At which biaxial strain in the (001) plane does the band gap of Ca2ZnN2 (I4/mmm) reach 0.79 eV, within 0.01 eV? Calculations with PBE in CP2K answer this. The runs are limited to -0.8, 0, +0.8 and +1.6 %.

The search begins with a run at 0 %, which gives 0.71 eV. This is too low. One run does not show which way to go. A second run at +1.6 % gives 0.80 eV. This is within the tolerance of the target, 0.79 eV. The search ends here, after two runs.